Which of 12 crystals that contain copper has a transverse speed of sound of 1.328 km/s, within 0.070 km/s? The transverse speed of sound is calculated with PET-MAD-S 1.6 in UPET 0.3.1, one candidate at a time. Here are the mean nearest-neighbour distances of all candidates, taken from earlier calculations.

| candidate | structure | mean nearest-neighbour distance (Å) |
|---|---|---|
| In4Cu | Ccce | 2.7113 |
| Cu2PdH2 | I4/mmm | 1.7840 |
| InCu2Au2Sn | I4mm | 2.6906 |
| CdCu2GeS4 | Aem2 | 2.2954 |
| Cu3Ag | Cu3Au type | 2.6380 |
| AlCuRu2 | Heusler | 2.5647 |
| NaHfCuN2 | P-4m2 | 2.2072 |
| MgCuP | P4/nmm | 2.4842 |
| LiCuBrCl | P3m1 | 2.3798 |
| Be2InCuS4 | I-42m | 2.2025 |
| In2CuBiSe2 | I-4m2 | 2.5985 |
| Cu3AgHg2Sn2Te8 | C2 | 2.6536 |

For crystals that contain copper, earlier results suggest that mean nearest-neighbour distance and transverse speed of sound move in opposite directions: a larger mean nearest-neighbour distance usually means a lower transverse speed of sound. This is how the candidates are chosen.

For Cu3Ag, the first candidate, the result is 2.173 km/s. The result is too high. We move to a crystal with a larger mean nearest-neighbour distance, In4Cu (2.7113 Å), which gives 1.358 km/s. That matches the target 1.328 km/s within the tolerance, and the search ends after two runs.